Search for the share of In replaced by Al that gives GaInP2 (Cm) a target band gap

Target: a band gap of 2.15 eV for GaInP2 (Cm), within 0.03 eV, reached by adjusting the share of In replaced by Al. Each run is an HSE06@PBE calculation in GPAW 26.7.0. The geometries used here come from an earlier relaxation with PBEsol. Calculations are possible at 0, 33.3, 66.7 and 100 % and at no other setting.

A first run at 0 % gives 1.79 eV. An extreme setting was used first and produced a result below the target. Only one side of the range is left to search. 33.3 % gave 2.09 eV. The step went the right way and fell short, so 100 % is tried next. It gives 2.27 eV. A straight line through the two latest results meets the target at about 56 %. The setting 66.7 % is taken as nearest and gives 2.22 eV. No available setting satisfies the tolerance. 33.3 % and 66.7 % are neighbours whose results enclose 2.15 eV, but neither is close enough. 33.3 % is the closest, with 2.09 eV. Linear interpolation between them gives about 49 %.

All runs described above are listed below in the order in which they were made.

| share replaced (%) | band gap (eV) |
|---|---|
| 0 | 1.79 |
| 33.3 | 2.09 |
| 100 | 2.27 |
| 66.7 | 2.22 |